Goal: a density of 2.502 g/cm³ for KCa4AsO3 (P-6m2), within 0.007 g/cm³, set by biaxial strain in the (10-10) plane. All runs are PBE calculations in VASP. The available settings are limited to -3, -2, -1 and 0 %. No other values can be run.

A first calculation at −2 % yields 2.489 g/cm³. The value is too low. Since stretching a crystal usually lowers its density, the next run uses −3 %, which gives 2.522 g/cm³. Look at −3 % and −2 %. No other setting lies between them. The target of 2.502 g/cm³ falls between their results. But both results miss the tolerance. So the search ends with −2 % as the closest, at 2.489 g/cm³. Drawing a straight line between the two results gives about −2.4 %.